At which biaxial strain in the (0001) plane does the mean nearest-neighbour distance of MgZnO2 (P3m1) reach 1.9848 Å, within 0.0020 Å? Calculations with PBE in VASP answer this. Runs are possible only at -1.5, 0, +1.5 and +3 %.

The search begins with a run at +3 %, which gives 2.0181 Å. The value so far is too high. We know that stretching a crystal usually moves its atoms apart. This points to +1.5 % as the next setting. It gives 2.0071 Å. A straight line through the last two runs reaches the target at about -1.5 %. The nearest available setting is -1.5 %. It gives 1.9836 Å. This is within the tolerance of the target, 1.9848 Å. The search ends here, after three runs.